TiSiC2 (R3m): setting the maximum zone-centre phonon frequency without LO shift by biaxial strain in the (0001) plane

This brief seeks the biaxial strain in the (0001) plane that brings the maximum zone-centre phonon frequency without LO shift of TiSiC2 (R3m) to 774.5 cm⁻¹ within 1.0 cm⁻¹, using r2SCAN in the unnamed code. The available settings are limited to -2, -1, 0, +1 and +2 %.

At 0 %, the first result is 767.3 cm⁻¹. Too low, but a single run cannot show which way to go. A second run at -2 % gives 783.3 cm⁻¹.

A straight line through the last two runs reaches the target at about -0.9 %. The nearest available setting is -1 %, which gives 774.8 cm⁻¹. That is close enough to 774.5 cm⁻¹, and the search finishes here.